This section reports on a search among 15 crystals that contain chlorine for one with a volume per atom of 29.49 Å³, with a tolerance of 0.90 Å³. Each candidate is calculated in turn with PBE in VASP 6.6.1. The search can draw on the mean atomic mass, which is known for each candidate and listed below.

\begin{tabular}{lr}
\hline
candidate & mean atomic mass (u) \\
\hline
Cu5Br4Cl (I4/mmm) & 67.28 \\
ScAlBr4Cl2 (P-1) & 57.81 \\
Li2NCl (P-6m2) & 15.83 \\
CsClO3 (R3m) & 43.27 \\
CaCl2 (fluorite) & 36.99 \\
Cu2AgTeS3Cl (Cm) & 61.77 \\
CsPbCl3 (Pnma) & 89.29 \\
Cs2AgAuI3Cl3 (Amm2) & 105.77 \\
Sr2TeCl2 (Ibam) & 74.75 \\
Ba2Cl2O (Cmmm) & 72.31 \\
SrClF (P4/nmm) & 47.36 \\
Na3AuCl4 (I4/mmm) & 50.97 \\
Cs3ICl2 (P-6m2) & 99.42 \\
In2BrCl (P4/mmm) & 86.25 \\
Cu3BrCl2 (Immm) & 56.91 \\
\hline
\end{tabular}

The choice among the candidates draws on earlier results for crystals that contain chlorine, in which those with a higher mean atomic mass mostly also have a larger volume per atom. The first candidate is ScAlBr4Cl2, whose volume per atom comes out as 26.65 Å³. As the value is too low, the search moved to a higher mean atomic mass, taking Cu5Br4Cl (67.28 u). The outcome was 19.28 Å³. Against expectation, the value for Cu5Br4Cl lies further from the target, so the mean atomic mass cannot account for everything. The search is continued nonetheless. Because the result is too low, a candidate with a higher mean atomic mass followed, namely In2BrCl with 86.25 u. The calculated value is 30.30 Å³. This crystal meets the requirement, and the search is accordingly closed.